Tuning the volume per atom of Ba6GeTeN2 (P-6m2) by varying the biaxial strain in the (0001) plane

Using PET-MAD-S 1.6 in UPET 0.3.1, we searched for the biaxial strain in the (0001) plane at which Ba6GeTeN2 (P-6m2) has a volume per atom of 32.05 Å³, within 0.06 Å³. Only -1, -0.5, 0, +0.5 and +1 % are available as settings for the runs.

The run at 0 % gives 32.48 Å³. It is known that stretching a crystal usually gives it more volume. The result so far was too high, so the next setting was -1 %. This gave 31.88 Å³.

A straight line through the last two runs reaches the target at about -0.72 %. The nearest available setting is -0.5 %, which gives 32.18 Å³. The target of 32.05 Å³ lies between the results for -1 % and -0.5 %. These settings are neighbours. Neither result is within the tolerance, so the search ends without a match. The closest result, 32.18 Å³, came from -0.5 %. Interpolating linearly between the two gives about -0.72 %.